This entry records a search among 13 crystals of four elements for one with a mean nearest-neighbour distance of 2.1578 Å, to within 0.0300 Å. Candidates are calculated one after another using PBEsol in VASP 6.6.1. For all candidates, the mean atomic mass is available in advance. The values are as follows.

<table>
<tr><th>candidate</th><th>structure</th><th>mean atomic mass (u)</th></tr>
<tr><td>CaGaTlN2</td><td>Cm</td><td>68.4</td></tr>
<tr><td>TiTa2NbCo8</td><td>P3m1</td><td>81.2</td></tr>
<tr><td>Sr2CuBiO6</td><td>Fm-3m</td><td>54.4</td></tr>
<tr><td>TaNb2VO10</td><td>Pm</td><td>41.3</td></tr>
<tr><td>HfAg4Se2S2</td><td>P-42_1m</td><td>92.4</td></tr>
<tr><td>Rb2SI3Br3</td><td>R3m</td><td>91.5</td></tr>
<tr><td>Ta3Nb3Co2S12</td><td>P321</td><td>66.2</td></tr>
<tr><td>AlGa2In9N12</td><td>P31m</td><td>57.0</td></tr>
<tr><td>GePb4Te4Se</td><td>R3m</td><td>149.1</td></tr>
<tr><td>SmGa2FeNi</td><td>I-4m2</td><td>80.9</td></tr>
<tr><td>In4SbAs2P</td><td>R3m</td><td>95.2</td></tr>
<tr><td>YAlPt2P</td><td>P4/nmm</td><td>107.4</td></tr>
<tr><td>Mn3In2Re3C2</td><td>P-4m2</td><td>97.7</td></tr>
</table>

Among crystals of four elements, a higher mean atomic mass has in earlier results mostly gone with a larger mean nearest-neighbour distance, and the selection is made accordingly.

Starting with TaNb2VO10, the result was 1.8269 Å.

The result falls short of the target. The next candidate is therefore CaGaTlN2, whose mean atomic mass is higher at 68.4 u. Its result was 2.2089 Å.

A linear estimate from the last two results placed the target at a mean atomic mass of about 64.8 u. The nearest candidate left was Ta3Nb3Co2S12 (66.2 u), which gave 2.3321 Å.

The rule of thumb did not hold for Ta3Nb3Co2S12, whose result lies further from the target. The mean atomic mass alone is not decisive, so the search proceeds. As the value is too high, the search moved to a lower mean atomic mass, choosing Sr2CuBiO6 (54.4 u). The calculation gave 2.1295 Å.

The result matches the target of 2.1578 Å, so this is the crystal that was looked for. The search took four runs.